# Finding the strain along [1-100] under uniaxial stress that gives Ti2AlCuO6 (R3) the volume per atom we want

Our goal here is a volume per atom of 9.81 Å³ for Ti2AlCuO6 (R3), within 0.01 Å³. We vary the strain along [1-100] under uniaxial stress and calculate each setting with MACE-MPA-0+D3(BJ) in MACE 0.3.16. The runs are limited to -3, -2, -1 and 0 %, and nothing in between.

We begin with 0 %, which gives 9.90 Å³.
Right now we are too high. Here the physics helps: stretching a crystal usually gives it more volume. That points us to −2 %, which gives 9.84 Å³.
The linear estimate from the last two runs puts the target at about −3.0 %. So we go to −3 %, the nearest setting we have, which gives 9.81 Å³.
That falls inside the tolerance around the target, and we are done after three runs.